For MgGeP2 (I-42d), the lattice parameter c depends on the share of Mg replaced by Ag. The aim is to find the setting that gives 10.7143 Å within a tolerance of 0.0070 Å, and PET-OMat-S calculations in UPET are used for this. Only a limited set of settings is available for the calculations, namely 0, 6.25, 10 and 25 %.

The search is begun at 10 %, where 10.7357 Å is found. A value above the target is obtained, and a second point is needed to see the trend. At 25 %, the result is 10.7020 Å. Between 10 % and 25 %, which are neighbours among the available settings, the result passes through 10.7143 Å. Neither value is within the tolerance, however. The setting 25 % comes closest, giving 10.7020 Å. If a straight line is drawn between the two results, the target is met at about 19.5 %.